The question was which of 11 crystals of space group R3m has a mean nearest-neighbour distance of 2.628 Å, within 0.020 Å. The mean nearest-neighbour distance was calculated with PBEsol in CP2K 2026.2, for one candidate at a time. For each candidate, the mean atomic mass, which was known beforehand, is given in the following table.

| candidate | mean atomic mass (u) |
|---|---|
| HfTi2Nb2N5 | 53.01 |
| AlIn4N5 | 55.63 |
| ScGaAsP | 55.14 |
| Al2BiP | 73.48 |
| GeSe | 75.80 |
| CoNiPdRuSi8 | 45.82 |
| Ba3TaNbO8 | 62.60 |
| SiGe5Sn4 | 86.61 |
| GaPd5Pb | 115.57 |
| HfVN2 | 64.36 |
| Si3Sn2Pb2C3 | 77.21 |

Earlier results for crystals of space group R3m show that those with a higher mean atomic mass mostly have a larger mean nearest-neighbour distance, and this was used to guide the choice of candidates. The search was started with CoNiPdRuSi8, which gave 2.355 Å. Too low, so the search moved to a higher mean atomic mass, choosing HfVN2 at 64.36 u. It gave 1.989 Å. The rule of thumb did not hold for HfVN2: its result lies further from the target. So more than the mean atomic mass counts, and further candidates were calculated. To bring the result up, GaPd5Pb was taken next, as its mean atomic mass of 115.57 u is higher. It gave 2.621 Å. This agrees with the target of 2.628 Å within the tolerance, and the search was concluded with this crystal. In total, three runs were made.